Search over biaxial strain in the (001) plane for a target mean nearest-neighbour distance in Zn3Hg2Te5 (I-4m2)

This section describes a search for the biaxial strain in the (001) plane that brings the mean nearest-neighbour distance of Zn3Hg2Te5 (I-4m2) to 2.719 Å, within a tolerance of 0.002 Å. All runs used PBEsol in SIESTA. The setting can take only the values -3, -1.5, 0, +1.5 and +3 %, and no other values were available for the calculations.

We started at 0 %, which gives 2.709 Å. At this point the value is too low. It is known that stretching a crystal usually moves its atoms apart. Following this, we chose +3 %, which gives 2.728 Å.

Fitting a straight line to the last two points gives an estimate of about +1.6 %. The next run is at the nearest available setting, +1.5 %, and gives 2.718 Å. This value is close enough to the target of 2.719 Å, and no further runs are needed.